The task is to find, among 10 crystals that contain selenium, a crystal whose maximum zone-centre phonon frequency without LO shift is 324.5 cm⁻¹ within 6.0 cm⁻¹. We use r2SCAN in the unnamed plane-wave code and calculate one candidate after the other. From earlier calculations we already know the mean nearest-neighbour distance of every candidate. Here they are:

```
candidate    structure  mean nearest-neighbour distance (Å)
ZnCd5Se6          P3m1                                2.603
MgZn5Se2S4        P3m1                                2.358
Cd5Se4S            R3m                                2.621
CdCu2SnSe4       I-42m                                2.471
Zn2HgSe3    I2_12_12_1                                2.529
Zn3CdSeS3           Cm                                2.369
InAgSe2          I-42d                                2.621
Cu2AgPSe4        I-42m                                2.348
Al4SeS3             Pm                                2.318
Cd2PbSe2S        I-4m2                                2.664
```

Earlier results for crystals that contain selenium show that those with a larger mean nearest-neighbour distance mostly have a lower maximum zone-centre phonon frequency without LO shift. We use this to guide the choice. First we calculate Cd5Se4S and obtain 275.6 cm⁻¹. That is too low, so the next candidate should have a smaller mean nearest-neighbour distance: Zn2HgSe3, with 2.529 Å. It gives 217.2 cm⁻¹. The result for Zn2HgSe3 is further off, although the rule of thumb said otherwise. This shows that the mean nearest-neighbour distance does not tell the whole story. We go on. Since we are below the target, we move to a smaller mean nearest-neighbour distance and try Zn3CdSeS3, with a mean nearest-neighbour distance of 2.369 Å. This gives 323.8 cm⁻¹. That is close enough to the target of 324.5 cm⁻¹, so the search ends with this crystal after three runs.